This search aimed to find the biaxial strain in the (100) plane that brings the band gap of BaTiO3 (Amm2) to 2.65 eV, within 0.03 eV. All runs used r2SCAN in VASP 6.6.1. Calculations could be set up at -2.4, -1.2, 0, +1.2 and +2.4 % and at no other settings.

Starting at 0 %, we obtained 2.53 eV. Because the value was too low and one run gave no direction, we made a second run at +2.4 %. It came out at 2.80 eV. Drawing a straight line through the last two results put the target near +1.1 %. The closest setting we could use was +1.2 %. It gave 2.66 eV. With that, the target was met and the search was closed.